The aim here is to find the biaxial strain in the (010) plane at which ZrWBi2O8 (C2) has a band gap of 2.094 eV, to within 0.010 eV, using PBEsol in VASP 6.6.1. The calculations are limited to a fixed set of settings, namely -2.4, -1.2, 0, +1.2 and +2.4 %.

The search begins at +2.4 %, with a result of 2.158 eV. With the first run already at an end of the range and its value too high, there was just one direction left to go. Moving that way to +1.2 % gave 2.091 eV. This meets the tolerance, and the search ends here, having taken two runs in total.